Problem: which of 10 films with (110) faces has a minimum direct gap of 2.321 eV, within 0.200 eV? The minimum direct gap is calculated with PBEsol in the unnamed plane-wave code, one candidate at a time. From earlier calculations, the mean nearest-neighbour distance of every candidate is known. The values are:

| candidate | crystal structure | film | mean nearest-neighbour distance (Å) |
|---|---|---|---|
| CdSe(110) | rock salt | 4.0 Å | 2.585 |
| Ga2GeTe(110) | I-42d | 12.6 Å | 2.503 |
| In5As3P2(110) | – | 11 Å, P at the surface | 2.581 |
| YPO4(110) | I4_1/amd | 12.2 Å | 1.671 |
| SrCaF4(110) | – | 8 Å, Ca at the surface | 2.317 |
| Sr2SnO4(110) | Cmce | 10.4 Å | 2.136 |
| GaAlP2(110) | Pmc2_1 | 10.0 Å | 2.316 |
| BaSrBiCl(110) | P4/mmm | 9.9 Å | 3.223 |
| K2SiF6(110) | Fm-3m | 8.6 Å | 1.938 |
| Ca2Ge3O8(110) | C2/m | 15.4 Å | 1.902 |

In earlier results for films with (110) faces, the mean nearest-neighbour distance and the minimum direct gap mostly move in opposite directions: a larger mean nearest-neighbour distance, a smaller minimum direct gap. This trend guides the search among the candidates.

1. For GaAlP2(110), the first candidate, the calculated minimum direct gap is 1.516 eV.
2. To raise the result, Sr2SnO4(110) is taken next, with a smaller mean nearest-neighbour distance of 2.136 Å. It gives 2.368 eV.

The tolerance is met, and the search ends with this crystal.